**Locating a crystal of required maximum zone-centre phonon frequency without LO shift among crystals that contain cadmium**

The task is to find, among 13 crystals that contain cadmium, one with a maximum zone-centre phonon frequency without LO shift of 496 cm⁻¹ ± 10 cm⁻¹. The candidates are calculated one after another with PET-MAD-S 1.6+D3(BJ) in UPET. The bulk modulus of each candidate is known from earlier calculations and is listed below.

```
candidate                  bulk modulus (GPa)
TiCdCl6 (C2)                               15
CdAg2SnTe4 (I-42m)                         43
Zn2CdHgSe4 (R3m)                           55
Mg3CdSeS3 (P3m1)                           57
MgZn2CdTe4 (Pm)                            43
CdCu2SiSe4 (I-42m)                         67
CdHg4S5 (R3m)                              58
MgZnCd4Te6 (Cm)                            41
Be2Cd2SeS3 (Pmm2)                          74
CdAg2SiTe4 (I-42m)                         47
Cd3Hg2SeS4 (I-4m2)                         58
NaCdF3 (cubic perovskite)                  68
Cd7Se2S5 (R3m)                             59
```

For crystals that contain cadmium, earlier results indicate that a higher bulk modulus mostly goes with a higher maximum zone-centre phonon frequency without LO shift. The search uses this relation.

We start with CdHg4S5, which gives 288 cm⁻¹. A candidate with a higher bulk modulus should bring the value up. The next one is NaCdF3, whose bulk modulus is 68 GPa, and it gives 492 cm⁻¹. The search ends here after two runs: this crystal meets the target.